### Biaxial strain in the (0001) plane as a control on the volume per atom of TiSiC2 (P3m1)

Using PBEsol in VASP, we look for the biaxial strain in the (0001) plane that brings the volume per atom of TiSiC2 (P3m1) to 11.34 Å³, within 0.04 Å³. Runs are available at -1.5, 0, +1.5 and +3 % and at no other setting, so the answer must be one of these.

We begin at 0 %, which gives 11.57 Å³. So far the result is too high. We know that stretching a crystal usually gives it more volume. This points us to -1.5 %, and the run there gives 11.32 Å³. This is within the tolerance, so the search stops here.